**Finding the biaxial strain in the (001) plane at which InCu6Sn (P4/mmm) attains a chosen strain normal to the plane**

Using PBE in VASP 6.6.1, I searched for the biaxial strain in the (001) plane at which the calculated strain normal to the plane of InCu6Sn (P4/mmm) equals 0.565 % to within 0.100 %. Calculations can be carried out only at the following settings: -1, -0.5, +0.5 and +1 %.

I began at −1 % and obtained 1.153 %.

The value obtained so far was too high. Since a crystal that is stretched in a plane usually gets thinner across it, I chose +0.5 % as the next setting, which gave −0.478 %.

A straight line through the last two runs reaches the target at about −0.46 %. The nearest available setting is −0.5 %, which gave 0.573 %.

This is close enough to 0.565 % to fall within the tolerance, so no further runs were needed.